**Finding the strain along [001] under uniaxial stress that gives HfV3Si8 (Amm2) a target transverse strain**

At which strain along [001] under uniaxial stress does the transverse strain of HfV3Si8 (Amm2) reach 0.283 %, within 0.040 %? This is answered here by calculations with PET-OMat-S in UPET. For reference, the available settings are -1.5, -0.75, +0.75 and +1.5 %, and no others.

Starting at +0.75 %, the calculation gives -0.175 %. The current value is too low. From physics, a crystal that is stretched in one direction usually shrinks across it, so the search steps to -0.75 %. This gives 0.176 %. From the last two runs, a linear estimate gives roughly -1.21 %. The next run is at -1.5 %, the nearest available setting, with a result of 0.358 %. The search ends without a match. The target of 0.283 % lies between the results for -1.5 % and -0.75 %, two neighbouring settings, but neither is within the tolerance. The closest is -1.5 %, with 0.358 %. A straight line between the two results reaches the target at about -1.19 %.

All runs described so far appear in the following table, in the order they were carried out.

| strain (%) | transverse strain (%) |
|---|---|
| 0.75 | -0.175 |
| -0.75 | 0.176 |
| -1.5 | 0.358 |